I want to find which of 9 crystals of space group C2/m has a band gap of 0.6 eV, within 0.1 eV. I calculate the band gap for one candidate at a time with PBE in ABINIT 10.8.3. Earlier calculations give the following formation energies for the candidates:

```
candidate  formation energy (eV/atom)
NaTi2BiO6                       −2.39
Li2YScS4                        −1.83
Nb2V4N3                         −0.93
Sc2GaN3                         −1.25
Nb4C3N2                         −0.50
Cs4TlF5                         −2.44
HfV3O8                          −2.57
NbAl5C6                          0.29
HfTi3O8                         −3.11
```

For crystals of space group C2/m, earlier results suggest that when the formation energy is higher, the band gap is mostly smaller. That guides my next pick.

For Li2YScS4, the first candidate, the result is 1.7 eV. The result is above the target, so I picked Nb2V4N3, with a higher formation energy of −0.93 eV/atom. Result: 0.0 eV. Linear estimate: formation energy about −1.25 eV/atom. Nearest remaining: Sc2GaN3, −1.25 eV/atom. Result: 0.9 eV. The search turns up nothing further. What I have so far, together with the rule behind the search, places the wanted formation energy between −1.25 eV/atom and −0.93 eV/atom. I have no untried candidate in that range. My closest result remains 0.9 eV, for Sc2GaN3.